### A search of crystals of three elements for a given effective electron mass

The target is an effective electron mass of 0.27 mₑ, within 0.02 mₑ, among 12 crystals of three elements. Calculations with SCAN in VASP 6.6.1 were done for one candidate at a time. The crystal structures had already been relaxed with r2SCAN before these calculations were done. For each of the candidates, the minimum direct gap is known from previous calculations. These values are given below.

| candidate | structure | minimum direct gap (eV) |
|---|---|---|
| Cd2SeS | Cm | 1.18 |
| RbLiSe | half-Heusler | 2.59 |
| K2SnF6 | Fm-3m | 6.36 |
| ZrGeO4 | P-4m2 | 1.58 |
| Zn2SeS | Cm | 2.14 |
| ZrGeO4 | R-3m | 5.13 |
| ZnHgS2 | Cm | 0.76 |
| Lu2Si2O7 | C2/m | 5.16 |
| Mg4TeS3 | Pm | 2.67 |
| Zn2CdS3 | I-4m2 | 2.07 |
| TiGeO4 | P2_1/c | 1.90 |
| Sc3InN4 | P2_1/m | 1.30 |

The choice of candidates was guided by earlier results for crystals of three elements, in which a larger minimum direct gap is mostly accompanied by a larger effective electron mass.

The search started with ZrGeO4 (R-3m), giving an effective electron mass of 0.72 mₑ. The value is above the target, so the next candidate has a smaller minimum direct gap. This is Mg4TeS3 (2.67 eV), which gives 0.26 mₑ. The result is within the tolerance of the target, which means this is the crystal being looked for. The search took two runs.